**Finding the biaxial strain in the (001) plane that gives ZrHfTi2O8 (Pmmm) a chosen strain normal to the plane**

Here the strain normal to the plane of ZrHfTi2O8 (Pmmm) should come out at 0.359 %, within 0.080 %. The unknown is the biaxial strain in the (001) plane. We search for it with PBE runs in the unnamed code. The available settings are -2, -1, +1 and +2 %. No others can be run.

A first calculation at +1 % gives -0.378 %. The current value is too low. It is known that a crystal that is stretched in a plane usually gets thinner across it. This points towards -2 %, which gives 0.767 %.

From the last two runs, a linear estimate gives roughly -0.9 %. The closest setting we can use is -1 %. There the value is 0.382 %. This is within the tolerance, so the search ends.